Finding the biaxial strain in the (001) plane that gives Co2B (I4/mcm) the density of states near the Fermi level I want

The question is at which biaxial strain in the (001) plane the density of states near the Fermi level of Co2B (I4/mcm) reaches 1.153 states/eV per atom, within 0.007 states/eV per atom, and LDA calculations in VASP are used to find it. We can run the calculation at 0, +1, +2 and +3 % and at no other setting.

A first calculation at 0 % comes out at 1.109 states/eV per atom.

The first run used the setting at the very end of the range, and its result was too low, so the search continued with the settings on the only side left, beginning with +1 %. It gave 1.150 states/eV per atom.

The result is within the tolerance, which ends the search after two runs.